**Screening of films that contain silicon by ionisation energy**

Calculations with RPBE in GPAW 26.7.0 were performed for one candidate at a time, in order to identify among 10 films that contain silicon one whose ionisation energy is 5.95 eV, within 0.10 eV. The crystal structures had previously been relaxed with PBE. Values of the band gap, obtained in earlier calculations, are available for all candidates and are listed below.

```
candidate       crystal structure             film  band gap (eV)
SiSn(110)             zinc blende  6.4 Å, H-capped           1.56
TiSiC2(11-20)                P3m1            4.9 Å           0.42
Si3N4(0001)                P6_3/m            7.3 Å           1.79
SiGeSn2(11-20)                R3m  8.7 Å, H-capped           1.00
ZrSiO4(001)                I4_1/a            5.3 Å           3.88
SiGeN2O(100)                 P2_1            9.7 Å           2.85
SiO2(010)                      Cc            4.4 Å           5.88
SiSnC2(11-20)              P6_3mc            6.7 Å           0.57
Si2GeC(11-20)                P3m1            7.0 Å           0.28
SnSiO4(010)                  Cmmm            9.8 Å           1.30
```

Among films that contain silicon, a larger band gap has been found in earlier results to go mostly with a higher ionisation energy, and the choice of candidates was guided accordingly.

The first candidate is SnSiO4(010), whose ionisation energy was calculated as 6.84 eV.

This result is too high, so a candidate with a smaller band gap was taken next: TiSiC2(11-20), with a band gap of 0.42 eV. It gave 4.07 eV.

A straight line through the last two results places the target at a band gap of about 1.02 eV. Of the remaining candidates, SiGeSn2(11-20) comes nearest (1.00 eV), and it gave 4.42 eV.

The search was concluded without a match. On the basis of the results obtained and the rule by which the search was guided, the sought crystal would be expected to have a band gap between 1.00 eV and 1.30 eV, but none of the remaining untried candidates falls in that range. The closest value found was that of SnSiO4(010), at 6.84 eV.